# Searching crystals that contain zinc for a target bulk modulus

Among 11 crystals that contain zinc, which one has a bulk modulus of 111 GPa, within 3 GPa? We calculate the bulk modulus one candidate at a time with SevenNet-0 in SevenNet.

Here is the formation energy for each candidate, taken from earlier calculations:

| candidate | structure | formation energy (eV/atom) |
|---|---|---|
| Li2ZnGe | Cmcm | −0.30 |
| KMg2Zn2AsO3 | Amm2 | −1.37 |
| Zn2PbO4 | Cmmm | −1.17 |
| MgZnSn2As4 | Ama2 | −0.25 |
| Zn4SiSnO8 | I-4 | −1.72 |
| ScZn2Ge | P4/mmm | −0.45 |
| ZnHg2S3 | P3m1 | −0.32 |
| MgZnCd3Te5 | R3m | −0.56 |
| ZnGeAs2 | R3m | −0.13 |
| Li2Zn2PN | R3m | −0.32 |
| ZnPdO2 | Pmna | −0.86 |

Earlier results for crystals that contain zinc show that a higher formation energy mostly goes with a lower bulk modulus, and we use that to pick the next candidate.

1. The first candidate is MgZnCd3Te5, with a bulk modulus of 36 GPa.
2. Since that is too low, Zn4SiSnO8, with a lower formation energy of −1.72 eV/atom, is next. Result: 111 GPa.

With that result, close to 111 GPa, this crystal is the one the search was looking for.